## Effect of biaxial strain in the (11-20) plane on the band gap of MgZn3O4 (P3m1)

At what biaxial strain in the (11-20) plane does the band gap of MgZn3O4 (P3m1) come to 3.752 eV, within 0.002 eV? Calculations with PBE0@PBE in GPAW answer this. Structural relaxation preceded the calculations and was done with PBEsol. Results are available solely for -2.4, -1.2, 0, +1.2 and +2.4 %.

The search starts at 0 %, with 3.744 eV. As the value is too low and the trend unknown, a second run at +2.4 % yields 3.561 eV.

That step moved away from the target, so the search turns to -1.2 %, with 3.751 eV. As this lies within the tolerance, no further runs are needed. The search took three runs.

The runs described above are listed below in the order performed.

| strain (%) | band gap (eV) |
|---|---|
| 0 | 3.744 |
| 2.4 | 3.561 |
| -1.2 | 3.751 |